### A screen of crystals that contain scandium for a chosen maximum zone-centre phonon frequency without LO shift

The aim was to identify which of 13 crystals that contain scandium had a maximum zone-centre phonon frequency without LO shift of 284.8 cm⁻¹ within 20.0 cm⁻¹. Candidates were calculated one after the other with MACE-MPA-0 in MACE.

Prior calculations supplied the bulk modulus for the candidates, which is tabulated as follows.

```
candidate    structure  bulk modulus (GPa)
Sc2TaNbO8         Pnc2               185.7
MgScPtSi        P6_3mc               123.3
Li2ScSbS4         C2/m                49.6
ScGa3In2N6        P31m               112.7
Sc3Ta3Al2N2       Amm2               112.9
Sc2TaNbO8         Immm               179.8
ScTiPt2           Amm2               147.4
YSc2InN4          P2/m               173.7
Sc3InO6            R-3               164.2
ScInSe3       P6_3/mmc                53.5
LaSc3O6             R3               136.0
La2ScGaO6        Fm-3m               175.0
ScTaO4            P2_1               203.5
```

Candidates were chosen according to earlier findings for crystals that contain scandium, in which a higher bulk modulus mostly accompanied a higher maximum zone-centre phonon frequency without LO shift.

1. We began with Sc2TaNbO8 (Pnc2), which gave 812.7 cm⁻¹.
2. The result exceeded the target, so a candidate with a lower bulk modulus was calculated next. For ScInSe3, with 53.5 GPa, the result was 287.2 cm⁻¹.

The result met the target of 284.8 cm⁻¹ within the tolerance, and this crystal was taken as the one sought.